We look for the biaxial strain in the (0001) plane that gives Nb3AlC2 (P6_3/mmc) an in-plane stress of −3.80 GPa, within 0.30 GPa, using CHGNet 0.3.0 calculations in the chgnet package. The available runs cover -2, -1, +1 and +2 % and nothing in between.

The search opens at +2 %, where the result is 2.90 GPa. It is known that more stretching needs more tensile stress. With the current value too high, the search moves to +1 % and obtains 1.33 GPa. Drawing a straight line through the last two points puts the target near −2.3 %. The closest setting we can use is −2 %, and it yields −3.81 GPa. With the target reached within the tolerance, no further runs are needed. In total the search took three runs.